Screening crystals that contain zinc by band gap

Which of 14 crystals that contain zinc has a band gap of 3.4 eV, to within 0.1 eV? We calculate the band gap one candidate at a time with PBEsol in Quantum ESPRESSO. All calculations start from structures relaxed with LDA. For guidance, the table below gives the known mean atomic mass of each candidate.

```
candidate     structure  mean atomic mass (u)
Cs2Zn3TeN2       P6/mmm                    77
ZnCu3              R-3m                    64
ZnAl2Se2S2         Cmm2                    49
ZnIn2Se2S2         Cmm2                    74
MgZnCdHg3Te6         P1                   131
MgZnO2             Cmmm                    30
ZnAu3              R-3m                   164
Cs2Zn3SN2        P6/mmm                    65
ZnO            P4_2/mnm                    41
ZnPb2SeS2            Cm                   104
Mg3ZnSe4           P3m1                    57
Mg2ZnO3           P-3m1                    27
ZnCd2SeS2            Cm                    72
Zn2SiGeN4            Pc                    36
```

Earlier work on crystals that contain zinc shows that their band gaps mostly fall as their mean atomic masses grow, so the mean atomic mass of a candidate is a fair guide to its band gap.

First we calculate MgZnO2 and obtain 2.0 eV. Since the value is too low, we move to Mg2ZnO3, which has a lower mean atomic mass (27 u). The result is 3.3 eV. This crystal meets the target of 3.4 eV, so the search stops after two runs.